### Choosing the biaxial strain in the (001) plane for a desired Fermi velocity in CuAu (P4/mmm)

The Fermi velocity of CuAu (P4/mmm) depends on the biaxial strain in the (001) plane, and the task is to find the setting at which it equals 10.61 ×10⁵ m/s within 0.04 ×10⁵ m/s. All calculations use PBE in the unnamed code. For this question, the available settings are -2, -1, 0, +1 and +2 %. Runs at any setting in between cannot be made.

The search begins at 0 %, where the result is 11.12 ×10⁵ m/s. With the value above the target and only one run available, it is not clear in which direction to proceed, so the setting is tried at +1 % as well. This gives 11.31 ×10⁵ m/s. Drawing a straight line through the last two runs places the target near -2.7 %. The closest setting that can be used is -2 %, and there the result is 10.61 ×10⁵ m/s. With this result the target of 10.61 ×10⁵ m/s is met within the tolerance, and the search ends.